The question addressed was at which pressure the minimum direct gap of AlGa2B3N6 (R3) attains 1.9 eV, within 0.1 eV. It was answered by LDA calculations performed with GPAW 26.7.0. Prior to these calculations, the structures were relaxed with rev-vdW-DF2. Calculations can be performed only at the following settings: 0, 1.5, 3 and 6 GPa.

The first run, at 6 GPa, gave 1.3 eV.
A value below the target was obtained in the first run, which used a setting at one end of the range. The search is therefore continued on the one remaining side, with 3 GPa. The result is 1.6 eV.
A straight line through the last two runs reaches the target at about 0.0 GPa. The nearest available setting, 0 GPa, was used next and gave 2.2 eV.
According to a straight line through the last two runs, the target lies at about 1.5 GPa. The closest setting available, 1.5 GPa, gave 1.9 eV.
The target of 1.9 eV is thus met within the tolerance, and the search is ended after four runs.